# Locating a target minimum direct gap among crystals of two elements

To find a crystal among 12 crystals of two elements whose minimum direct gap is 1.02 eV, within 0.20 eV, we run G0W0@PBE calculations in ABINIT 10.8.3 for one candidate at a time. All structures were first relaxed with LDA and then used as they were. The following table gives the known mean atomic mass for every candidate.

| candidate | structure | mean atomic mass (u) |
|---|---|---|
| CO2 | Fd-3m | 14.7 |
| SrO | rock salt | 51.8 |
| SiO2 | Fd-3m | 20.0 |
| PbTe | rock salt | 167.4 |
| MgTe | P6_3/mmc | 76.0 |
| MgO | rock salt | 20.2 |
| Rb2Te | P6_3/mmc | 99.5 |
| K2S | antifluorite | 36.8 |
| ZnTe | zinc blende | 96.5 |
| MgTe | zinc blende | 76.0 |
| SiGe | zinc blende | 50.4 |
| CaO | rock salt | 28.0 |

Earlier results for crystals of two elements show that those with a higher mean atomic mass mostly have a smaller minimum direct gap. This guides the choice of the next candidate.

A first calculation for ZnTe yields a minimum direct gap of 2.24 eV. This is too high, so we turn to a crystal with a higher mean atomic mass: Rb2Te, with 99.5 u. It gives 2.96 eV. With Rb2Te the result moved away from the target, so the mean atomic mass does not account for everything. Being above the target, this points to a higher mean atomic mass, so we try PbTe at 167.4 u. It yields 0.88 eV. This is the crystal that was sought, so the search ends here.